Our candidates are 10 crystals of two elements. The goal is a longitudinal speed of sound of 4.65 km/s, within 0.20 km/s. Each calculation uses PET-MAD-S 1.6 in UPET 0.3.1 and covers one crystal. We already know the volume per atom of each candidate from earlier calculations:

| candidate | structure | volume per atom (Å³) |
|---|---|---|
| TiAs | rock salt | 17.4 |
| AgPt | P4/mmm | 16.2 |
| Si11Sn5 | Pm | 24.3 |
| W3Mo5 | P2/m | 15.9 |
| LuAu | CsCl type | 21.3 |
| WSe3 | P6/mmm | 31.2 |
| TiN | rock salt | 9.5 |
| Si3N4 | P6_3/m | 10.4 |
| Hf3P4 | C2/m | 20.0 |
| SnC | zinc blende | 16.1 |

We can lean on earlier results for crystals of two elements. In those, crystals with a larger volume per atom mostly had a lower longitudinal speed of sound. The choice follows this trend.

Our first calculation is for LuAu. It gives 3.06 km/s. We are below the target. So we look for a smaller volume per atom. TiAs, at 17.4 Å³, gives 5.93 km/s. The linear estimate from the last two results is a volume per atom of about 19.1 Å³. Hf3P4, at 20.0 Å³, is the nearest one left. Its result is 4.69 km/s. The calculation for Hf3P4 gives 4.69 km/s, which meets the target. The search took three runs.